Formation energy among crystals that contain zinc

This section looks for a formation energy of -0.48 eV/atom, to within 0.07 eV/atom, among 11 crystals that contain zinc. The formation energy of each candidate is computed separately with PBEsol in the unnamed plane-wave code. Values of the mean nearest-neighbour distance for all candidates were available from earlier calculations and are collected below.

| candidate | structure | mean nearest-neighbour distance (Å) |
|---|---|---|
| Zn2SeS | I-42d | 2.35 |
| ZnAl4Ni | I422 | 2.51 |
| MgZn2 | cubic Laves | 2.71 |
| MgZn3O4 | P4/mmm | 2.12 |
| Zn3Ni | P4/mmm | 2.51 |
| BaSrZn2S2O2 | Amm2 | 2.25 |
| Zn3InSe3S | P4/mmm | 2.65 |
| ZnAl4As4Se | R3m | 2.43 |
| ZnCdHgTe3 | Imm2 | 2.73 |
| ZnSnO3 | C2/m | 1.96 |
| Li4MgZnSiGeO8 | Pm | 1.80 |

The choice is guided by earlier results for crystals that contain zinc, in which a larger mean nearest-neighbour distance mostly coincides with a higher formation energy. A first calculation for ZnCdHgTe3 gives -0.30 eV/atom. The value is too high, so we turn to Zn3InSe3S, whose mean nearest-neighbour distance is smaller at 2.65 Å. Its result is -0.44 eV/atom. The crystal matches the target value -0.48 eV/atom within the tolerance, which ends the search.